### Biaxial strain in the (001) plane required for a target density in SiC (Amm2)

For SiC (Amm2), the biaxial strain in the (001) plane is sought at which the density equals 2.987 g/cm³ to within 0.006 g/cm³. The runs are done with PET-OMAD-S in UPET 0.3.1. Runs are available only at 0, +1, +2 and +3 %.

A first calculation at +1 % yields 3.025 g/cm³. It is known that stretching a crystal usually lowers its density. The value so far being too high, +3 % was chosen next and gave 2.950 g/cm³. A straight line through the last two runs reaches the target at about +2.0 %. The nearest available setting, +2 %, gives 2.987 g/cm³. This is within the tolerance. The search ends after three runs.